Question: at which biaxial strain in the (001) plane does the volume per atom of LaNiSi (I4_1md) reach 19.226 Å³, within 0.030 Å³? We answer this with LDA calculations in the unnamed plane-wave code. Runs are only possible at -3, -2, -1 and 0 %.

Starting point: -2 %. This gives 18.839 Å³.

The last result is too low. The relevant physics is that stretching a crystal usually gives it more volume. -1 % lies on the side this suggests. Its result is 19.024 Å³.

A straight line through the last two points hits the target near +0.1 %. Running at 0 %, the closest setting, gives 19.219 Å³.

The result falls within the tolerance. The search is done, with three runs in total.

This table gathers all runs described so far. Each row is one run, in order.

```
strain (%)	volume per atom (Å³)
-2	18.839
-1	19.024
0	19.219
```